Aim of this series: pick out, from 13 crystals of 5 elements, a crystal with a volume per atom of 30.08 Å³ within 0.70 Å³, calculating one candidate at a time with SevenNet-l3i5 in SevenNet 0.13.0. Candidates, with their mean atomic mass already known:

| candidate | mean atomic mass (u) |
|---|---|
| V2CoNiSiGe (I2_12_12_1) | 53.4 |
| Ga4In2SbAs4P (Pm) | 80.1 |
| AlGaIn4Bi4P2 (C222) | 121.2 |
| Ba4Zr2SnPbO12 (I4/mmm) | 62.5 |
| MgZn2Si2GeP6 (Cm) | 39.1 |
| Sr2Cu2SeOF2 (P4mm) | 54.4 |
| BaSrZrHfO6 (P4/mmm) | 59.1 |
| NaZnCO3F (P-6m2) | 23.9 |
| KLiTaNbO6 (R3) | 41.6 |
| Li4TaNb3Ge4O20 (Pm) | 34.3 |
| Al4Co2NiCuRu4 (C2/m) | 62.7 |
| Rb2LuYMg8Sb8 (C2/m) | 80.2 |
| Li4Ti2SiGeO10 (P-4m2) | 21.3 |

The next candidate was chosen using earlier results for crystals of 5 elements, in which a higher mean atomic mass mostly came with a larger volume per atom.

The first crystal calculated was Li4TaNb3Ge4O20, with a result of 12.78 Å³. The last result was below the target. Next was Ga4In2SbAs4P, chosen for its higher mean atomic mass of 80.1 u, and it gave 26.06 Å³. Below target, so the search went to Rb2LuYMg8Sb8, whose mean atomic mass of 80.2 u is higher. Result: 30.20 Å³. That matched the target of 30.08 Å³ within the tolerance, and the search among crystals stopped here.